Using PET-MAD-S 1.6 in UPET, we look through 10 crystals of space group P6_3/mmc one by one for a shear modulus of 70.78 GPa, within 4.00 GPa.

From previous calculations, the volume per atom of each candidate is as follows.

| candidate | volume per atom (Å³) |
|---|---|
| Ti2SiN | 12.403 |
| BaAgBi | 33.361 |
| LiBeSb | 19.708 |
| CsBr | 60.338 |
| TiGe | 21.758 |
| TaC | 12.990 |
| NbMo2N3 | 10.281 |
| NaBr | 32.205 |
| Mg3Sn | 22.273 |
| GaHgO2 | 12.969 |

For crystals of space group P6_3/mmc, previous results suggest that the shear modulus is usually lower when the volume per atom is larger. This steers the search. The first candidate is CsBr, and its shear modulus comes out as 2.96 GPa. Too low, then, so we look for a smaller volume per atom and pick BaAgBi (33.361 Å³). The result is 24.61 GPa. The value falls short of the target, which points to a smaller volume per atom. The next candidate is LiBeSb, with 19.708 Å³, giving 25.66 GPa. The result is too low. Choosing a smaller volume per atom, we take NbMo2N3, whose volume per atom is 10.281 Å³, and get 181.83 GPa. The linear estimate from the last two results is a volume per atom of about 16.984 Å³. The closest remaining candidate is TaC, at 12.990 Å³, which gives 107.68 GPa. The results gathered so far, together with the search rule, narrow the volume per atom of the wanted crystal to between 12.990 Å³ and 19.708 Å³. As there are no untried candidates in that range, the search ends here. The closest we got was TaC's value of 107.68 GPa.